This search looks for the thickness of a film with (100) faces at which SnO2 (P4_2/mnm) has a minimum direct gap of 1.958 eV, within 0.020 eV. Each run uses PBEsol in Quantum ESPRESSO. Runs are available only at 4.8, 7.2, 9.5 and 11.9 Å.

The search starts at 9.5 Å. The result is 1.594 eV. The value is below the target. The direction is not yet known. A second run at 7.2 Å gives 1.765 eV.

The value moved toward the target but fell short. So the next run goes further, to 4.8 Å. It gives 1.963 eV. The target of 1.958 eV is reached within the tolerance. The search ends here after three runs.